The aim is to find the pressure at which the volume per atom of MgZnF4 (I4_1/amd) reaches 10.46 Å³, within 0.03 Å³. Calculations with PET-OMat-S in UPET 0.3.1 are used to answer this. Runs can be carried out at 0, 2.5, 5 and 7.5 GPa, and at no other settings.

The search begins at 0 GPa, where the result is 10.68 Å³. It is known that pressure lowers the volume per atom. With the current value too high, the search therefore continues at 2.5 GPa, where the result is 10.46 Å³. Since the target of 10.46 Å³ is met within the tolerance, the search stops here.